Among 11 crystals of four elements, we seek one with a mean nearest-neighbour distance of 2.739 Å (within 0.040 Å). Candidates are calculated singly, with PBE+D3(BJ) in VASP, until one meets this. The table below gives the mean atomic mass of each candidate, which is known in advance.

| candidate | structure | mean atomic mass (u) |
|---|---|---|
| CdHgI2Br2 | P-4m2 | 121.1 |
| AlGa3B2N6 | P-6m2 | 28.5 |
| W2Mo2Se7S | Pm | 95.4 |
| NbSbP2Cl2 | P-6m2 | 57.9 |
| Ta2PIN2 | Pc | 91.3 |
| LiInP2O6 | C2 | 28.0 |
| VWMo2Se8 | Pm | 88.2 |
| Sc2Sb2Te3Se3 | R3m | 95.3 |
| LiYH2F2 | R3m | 22.6 |
| ZrSnSe2S2 | P-3m1 | 72.0 |
| ZrTiSe2S2 | P3m1 | 60.2 |

Since earlier results for crystals of four elements show the mean nearest-neighbour distance mostly to be larger when the mean atomic mass is higher, the candidates are chosen with this in mind.

The search begins with Ta2PIN2, for which the calculation gives 2.256 Å. Since the value falls short of the target, the next candidate should have a higher mean atomic mass. This is CdHgI2Br2, at 121.1 u, which yields 2.742 Å. The result fits the target, so this is the crystal in question. In all, two runs were made.